## On the dependence of the volume per atom of V2CO (R-3m) on pressure

Calculations with LDA, run in CP2K, are used to locate the pressure at which the volume per atom of V2CO (R-3m) comes to 8.63 Å³, with a tolerance of 0.02 Å³. Calculations are available at 0, 1.5, 3 and 6 GPa and at no other settings.

The first run, at 3 GPa, gives 8.68 Å³. With the current result too high, the next step follows from the fact that pressure lowers the volume per atom. That step is 6 GPa, and its value is 8.60 Å³. Although the results for the neighbouring settings 3 GPa and 6 GPa enclose the target of 8.63 Å³, both remain outside the tolerance. The best of them is 6 GPa, which gives 8.60 Å³. By linear interpolation the target would be reached at about 4.9 GPa.